**Picking one of the crystals that contain lanthanum by its maximum zone-centre phonon frequency without LO shift**

Among 8 crystals that contain lanthanum, we want one whose maximum zone-centre phonon frequency without LO shift is 741.47 cm⁻¹, within 20.00 cm⁻¹. The maximum zone-centre phonon frequency without LO shift comes from MACE-MPA-0 calculations in MACE, one crystal at a time. The table below shows the mean nearest-neighbour distance for each candidate. These values come from earlier calculations.

```
candidate             mean nearest-neighbour distance (Å)
LaTiAl2O6 (P-3m1)                                    1.94
LaMgNO (P4/mmm)                                      2.34
LaLuBiAs (R3m)                                       3.02
LaGa2 (P6/mmm)                                       2.79
La5YO9 (R3)                                          2.38
LaTiAl2O6 (I-42m)                                    1.98
LaTiS2N (I2_12_12_1)                                 2.33
KLaTi2O6 (Amm2)                                      2.08
```

Among crystals that contain lanthanum, the maximum zone-centre phonon frequency without LO shift is mostly lower where the mean nearest-neighbour distance is larger. This is known from earlier results. We choose candidates with it in mind.

1. We start with LaTiS2N. Its maximum zone-centre phonon frequency without LO shift comes out as 596.76 cm⁻¹.
2. This falls short. We try KLaTi2O6, with a smaller mean nearest-neighbour distance of 2.08 Å. It gives 739.51 cm⁻¹.

So this crystal is the one we wanted. We stop.